Our aim was to locate the share of Te replaced by Se at which Te (P3_221) has a density of 6.586 g/cm³, allowing a deviation of 0.060 g/cm³, and we did this through a series of PBEsol calculations in GPAW 26.7.0. Our runs are restricted to 0, 16.7, 66.7, 83.3 and 100 %, which means any answer must come from among these points.

The search opened with a run at 100 %, which gave 5.491 g/cm³. Since the first result was too low and had come from a setting at the edge of the range, every remaining candidate lay on a single side of it. The search moved to 66.7 %, and this run gave 6.084 g/cm³.

Following a straight line through the previous two results, we expected to meet the target at about 39 %. The closest available setting, 16.7 %, gave 6.552 g/cm³. Since this is within the tolerance, the search was complete.